We sought the biaxial strain in the (0001) plane at which the strain normal to the plane of Cd2TeSe (R3m) reaches -0.851 % within 0.200 %, using PBE calculations in VASP 6.6.1. Calculations are available only at the following settings: -2.4, -1.2, +1.2 and +2.4 %.

We began at +2.4 %, which yields -1.863 %. Because a crystal that is stretched in a plane usually gets thinner across it, a value that is too low indicates on which side the target lies. The next run was therefore made at -1.2 % and yielded 0.963 %. Drawing a straight line through the two most recent runs gives an estimate of about +1.1 %. The nearest setting available is +1.2 %, which yields -0.944 %. The target is thus met at +1.2 %, where the calculation gives -0.944 %.

The calculations described above are listed in the following table in the order in which they were performed.

| strain (%) | normal strain (%) |
|---|---|
| 2.4 | -1.863 |
| -1.2 | 0.963 |
| 1.2 | -0.944 |